Using PBEsol in GPAW 26.7.0, we search for the biaxial strain in the (0001) plane that gives NiAgAsCl (R3m) a Fermi velocity of 2.76 ×10⁵ m/s, within 0.01 ×10⁵ m/s. The choice is limited to -1.5, -0.75, 0, +0.75 and +1.5 %, because runs were possible only at these settings.

The search begins at 0 %, and the result there is 2.81 ×10⁵ m/s. Too high so far, and with only one run the direction is not known. A second run at -1.5 % gives 2.95 ×10⁵ m/s. A straight line through the last two runs reaches the target at about +0.54 %. The nearest available setting is +0.75 %, which gives 2.76 ×10⁵ m/s. This meets the target within the tolerance, which ended the search.